Among 14 crystals that contain molybdenum, one is sought whose density equals 6.5 g/cm³ within 0.2 g/cm³. Each candidate is calculated in turn with PET-MAD-S 1.6+D3(BJ) in UPET.

The following table gives the known mean atomic mass of every candidate.

| candidate | structure | mean atomic mass (u) |
|---|---|---|
| ZnMoN2 | P6_3/mmc | 47.34 |
| Mo2Se3S | Cm | 76.81 |
| Mo2SeS3 | P-3m1 | 61.18 |
| WMo3Se8 | Imm2 | 91.95 |
| WMoS4 | Cm | 68.01 |
| MoTeSe | P3m1 | 100.84 |
| W3MoS6O2 | Cm | 72.65 |
| Mo3Se2S4 | P1 | 63.78 |
| Ba2CaMoO6 | Fm-3m | 50.67 |
| W2MoSiGe5 | C2 | 94.98 |
| TiMo3Se2S6 | Cm | 57.17 |
| W2MoSi3Ge3 | C2 | 85.09 |
| MoTeSe | C2/m | 100.84 |
| WMoTe4 | P-6m2 | 131.70 |

Among crystals that contain molybdenum, a higher mean atomic mass has mostly gone with a higher density in earlier results, and the search makes use of this.

The first candidate is W2MoSiGe5, whose density comes out as 10.9 g/cm³.

The result lies above the target, so the search turns to Ba2CaMoO6, whose mean atomic mass of 50.67 u is lower. Its calculated value is 5.8 g/cm³.

The last two results, joined by a straight line, indicate a mean atomic mass of about 56.75 u. The next candidate is therefore TiMo3Se2S6, whose mean atomic mass of 57.17 u is closest, and the calculation gives 5.1 g/cm³.

The calculation for TiMo3Se2S6 does not follow the expected trend and takes the result further from the target. This indicates that more than the mean atomic mass is involved, and the search carries on. Since the result is below the target, a crystal with a higher mean atomic mass is chosen next. This is Mo2Se3S, whose mean atomic mass is 76.81 u, and its result is 6.4 g/cm³.

The search is complete: Mo2Se3S gives 6.4 g/cm³, close enough to 6.5 g/cm³, after four runs.